Which of 11 crystals of space group C2/m that contain sulfur has a density of states near the Fermi level of 0.286 states/eV per atom, within 0.010 states/eV per atom? The density of states near the Fermi level is calculated with PBE in GPAW 26.7.0, one candidate at a time. Values of volume per atom for all candidates are available from previous calculations:

```
candidate   volume per atom (Å³)
Co2NiSn2S2                  16.1
V2NiS4                      14.9
Co2NiS4                     14.2
Cr2FeSe2S2                  17.4
Ag2GePbS4                   20.3
S                           18.6
CuInS2                      18.3
Na2GePbS4                   22.4
Ta3S4                       17.5
ZrCS                        15.1
Cr2CuS4                     15.4
```

Earlier results for crystals of space group C2/m that contain sulfur show that a larger volume per atom mostly comes with a lower density of states near the Fermi level. This trend guides the choice of candidates. The first candidate is Co2NiS4, with a calculated density of states near the Fermi level of 0.601 states/eV per atom. Since the value exceeds the target, a crystal with a larger volume per atom is chosen next. This is S, at 18.6 Å³, which gives 0.286 states/eV per atom. The search ends here, since this crystal meets the target within the tolerance.